Our question: at what biaxial strain in the (11-20) plane does the volume per atom of MgZn3O4 (P3m1) reach 12.07 Å³, within 0.02 Å³? We answer it with MACE-MPA-0 calculations in MACE 0.3.16. Runs are possible at -3.6, -2.4, -1.2 and 0 %, and at no other setting.

Run one, at -1.2 %, gives 12.21 Å³. We are too high at the moment. Recall that stretching a crystal usually gives it more volume. This points us to -2.4 %, which gives 12.08 Å³. This is close enough to the target of 12.07 Å³. We stop here.